## Which of the single layers meets a set ionisation energy

Which of 9 single layers has an ionisation energy of 8.454 eV, within 0.100 eV? To answer this, PBEsol calculations in PySCF 2.15.1 were run for one candidate at a time. Before these calculations, the structures were relaxed with PBE.

Each candidate's band gap, as obtained in earlier calculations, is given in the following table.

| candidate | band gap (eV) |
|---|---|
| WMoSe4 | 1.483 |
| GeO2 | 2.954 |
| MoS2 | 1.656 |
| AlBN2 | 3.889 |
| As | 0.856 |
| In4Te2SeS | 1.163 |
| WMoS4 | 1.711 |
| WMoTe4 | 1.064 |
| HgSnCl4 | 1.946 |

Earlier results for single layers showed that those with a larger band gap mostly had a higher ionisation energy. This trend guided the choice of candidates.

The first calculation, for WMoTe4, returned 4.032 eV. The result lay below the target. The next candidate, GeO2, had a larger band gap (2.954 eV) and gave 8.498 eV. The match was found here, after two runs.